Dependence of the strain normal to the plane of TaWTeSe3 (P3m1) on biaxial strain in the (0001) plane

Calculations with rev-vdW-DF2 in VASP 6.6.1 serve to find the biaxial strain in the (0001) plane that brings the strain normal to the plane of TaWTeSe3 (P3m1) to -1.1 %, to within 0.1 %. Calculations are available only at -2.4, -1.2, +1.2 and +2.4 %, so the answer must be chosen from these settings.

At -2.4 %, the starting point, the result is 1.0 %. It is known that a crystal that is stretched in a plane usually gets thinner across it. The present value is too high, so the search moves to +1.2 % and obtains -0.6 %.

A straight line through the two latest results gives about +2.3 % for the target. The nearest available setting, +2.4 %, yields -1.1 %. With -1.1 % at +2.4 %, the target of -1.1 % is met after three runs.